A minimum direct gap of 2.042 eV, within 0.009 eV, is targeted for AlInO3 (Cm) by varying the biaxial strain in the (001) plane. All runs were made in Quantum ESPRESSO 7.5 with PBEsol. Calculations can be carried out at -3, -2, -1 and 0 % only.

The initial run was done at 0 % and yields 2.138 eV.

-2 % was taken next, giving 2.037 eV. This follows because the first run, made at an extreme setting, was too high, so only settings on one side were left.

The result is close enough to the target of 2.042 eV, and two runs were needed in total.